# Adjusting pressure to reach a set maximum zone-centre phonon frequency without LO shift in Al (P6_3/mmc)

For Al (P6_3/mmc), the pressure was sought at which the maximum zone-centre phonon frequency without LO shift equalled 366 cm⁻¹ to within 2 cm⁻¹. The runs used r2SCAN in GPAW. The workflow allowed runs at 0, 1.5, 3 and 6 GPa and at no other settings.

Starting at 1.5 GPa, the calculated value was 357 cm⁻¹.

Being too low, the first result alone did not indicate which way to move. A second run at 0 GPa gave 346 cm⁻¹.

A straight line through the last two runs reached the target at about 2.7 GPa. The nearest setting available was 3 GPa, which gave 367 cm⁻¹.

This was within the tolerance of the target, and the search ended after three runs.